The biaxial strain in the (100) plane at which TiSnPb2O6 (I4/m) attains a chosen minimum direct gap

We next determine the biaxial strain in the (100) plane that gives TiSnPb2O6 (I4/m) a minimum direct gap of 2.00 eV, within 0.02 eV, through a series of LDA calculations in GPAW. The crystal structures had been relaxed with PBE before these calculations. Runs are available at -2, -1, 0, +1 and +2 % and at no other settings.

At 0 %, the starting point, the result is 2.09 eV.

This is too high. We needed a second point to see which direction helps and chose +2 %, which gives 1.88 eV.

A straight line through the last two runs reaches the target at about +0.9 %. The nearest available setting is +1 %, which gives 1.99 eV.

This is within the tolerance of the target value, so the search ends here after three runs.